At which thickness of a film with (101) faces does the work function of Ti2Pd (I4/mmm) reach 3.485 eV, within 0.010 eV? Calculations with r2SCAN in VASP 6.6.1 answer this. Runs are possible at 5.9, 8.8, 11.8 and 14.7 Å, and not at any setting in between.

A first run is made at 8.8 Å. It gives 3.251 eV.

With the result too low and only one point so far, a second run at 11.8 Å is needed. It yields 3.240 eV.

The last step went the wrong way, so the next run is at 5.9 Å, on the other side. It gives 3.491 eV.

This is close enough to the target to fall within the tolerance, and the search finishes with three runs.